The task is to locate the pressure at which AlInAs2 (R3m) reaches a lattice parameter c of 19.607 Å, with a tolerance of 0.030 Å. Calculations were done with LDA in VASP 6.6.1. Runs are available only at 0, 2, 4 and 8 GPa.

A first calculation at 0 GPa returns 20.226 Å. At this stage the value is too high. Given that pressure usually shortens the lattice parameters, 4 GPa is the setting to try. It returns 19.876 Å. On a linear estimate the target lies at about 7.1 GPa. Running at the nearest available setting, 8 GPa, yields 19.594 Å. Since this is within tolerance, the search ends after three runs.